Using the chgnet package with CHGNet 0.3.0, I searched for the biaxial strain in the (001) plane at which the volume per atom of Nb5Si3 (I4/mcm) comes to 16.560 Å³, within 0.010 Å³. For this check, the available settings are 0, +1, +2 and +3 %, so the answer has to come from one of those.

The first calculation, at 0 %, gives 16.279 Å³. The value so far is too low. Since stretching a crystal usually gives it more volume, the next run goes to +2 %, which gives 16.459 Å³. A straight line through the last two runs reaches the target at about +3.1 %. The nearest available setting is +3 %, which gives 16.560 Å³. Good enough. The search ends here, after three runs in total.